We seek, among 8 crystals of the CsCl type that contain gold, a crystal with a density of states near the Fermi level of 0.29 states/eV per atom. A deviation of 0.01 states/eV per atom is accepted. Each candidate is calculated separately with PBEsol, using FLEUR. A prior relaxation with PBE provided the crystal structures. The table gives the mean atomic mass of each candidate. These values are known in advance.

| candidate | mean atomic mass (u) |
|---|---|
| AuW | 190.4 |
| YAu | 142.9 |
| InAu | 155.9 |
| ZnAu | 131.2 |
| LiAu | 102.0 |
| MnAu | 126.0 |
| MgAu | 110.6 |
| CdAu | 154.7 |

Among crystals of the CsCl type that contain gold, a higher mean atomic mass mostly goes with a higher density of states near the Fermi level. We use this to guide the search.

1. The starting candidate is AuW. The value obtained is 1.31 states/eV per atom.
2. The value is too high. A lower mean atomic mass is called for, so MgAu comes next (110.6 u). The result is 0.29 states/eV per atom.

This crystal meets the requirement, and the search ends.